This search targets a mean nearest-neighbour distance of 2.484 Å, within 0.006 Å, for WMoS4 (single layer). The variable is the share of S replaced by Se, and PBE calculations in GPAW supply each value. We restrict the runs to 0, 25, 50, 75 and 100 %, and no intermediate settings are computed.

Starting at 0 %, we find 2.414 Å. Because the opening run already sits at the end of the range and falls short of the target, the search can only continue in one direction. The next run uses 50 % and yields 2.455 Å.

A straight line through the last two runs reaches the target at about 85 %. The nearest available setting is 75 %, and it gives 2.481 Å. This is within the tolerance of the target value, so the search ends.